# The minimum direct gap of crystals that contain calcium and the search for a target value

For a set of 14 crystals that contain calcium, the task is to find one with a minimum direct gap of 11.3 eV, within 0.2 eV. Candidates are calculated one by one with G0W0@PBE in VASP. Before these calculations, the structures were relaxed with a different method, LDA.

The following table gives the known mean atomic mass of each candidate.

```
candidate         structure  mean atomic mass (u)
CaS               rock salt                  36.1
CaZrO3                 P3m1                  35.9
Ca5ZnO6               P-3m1                  30.1
BaCaTi2O6            P4/mmm                  36.9
CaSnO3                 P4mm                  41.4
CaSnO3     cubic perovskite                  41.4
CaSnO3                  R3m                  41.4
CaSe              rock salt                  59.5
CaClF                P4/nmm                  31.5
CaF2               fluorite                  26.0
CaBe2As2              P-3m1                  41.6
CaO               rock salt                  28.0
CaSnO3                 Amm2                  41.4
RbCaCl3    cubic perovskite                  46.4
```

For crystals that contain calcium, earlier results show that a higher mean atomic mass mostly goes with a smaller minimum direct gap, and the choice of candidates followed this trend.

1. We start with CaSnO3 (Amm2), which gives a minimum direct gap of 4.3 eV.
2. The result is below the target, so we choose a crystal with a lower mean atomic mass, namely CaF2 (26.0 u). It gives 11.2 eV.

This is within the tolerance, and the search ended after two runs with this crystal.